# Finding the biaxial strain in its plane that gives Hf2TeSeS2 (single layer) the wanted minimum direct gap

The aim is to locate the biaxial strain in its plane for which Hf2TeSeS2 (single layer) has a minimum direct gap of 1.60 eV, accurate to 0.01 eV, and GPAW calculations at the HSE06@PBE level serve this purpose. The geometries entering these calculations stem from an earlier relaxation with r2SCAN. Only the settings 0, +0.5, +1 and +1.5 % are accessible to the calculations, which restricts the comparison to these points.

The first run, at +1 %, gives 1.65 eV. This value is too high, and since a single run cannot show which direction to take, a second run is made at 0 %, giving 1.53 eV. A linear estimate based on the two latest runs gives roughly +0.58 %, and the calculation at the closest available setting, +0.5 %, returns 1.59 eV. This lies within the tolerance, and the search ended there.

For reference, the table below lists every run discussed so far, arranged in the sequence in which it was performed.

```
strain (%)  minimum direct gap (eV)
1                              1.65
0                              1.53
0.5                            1.59
```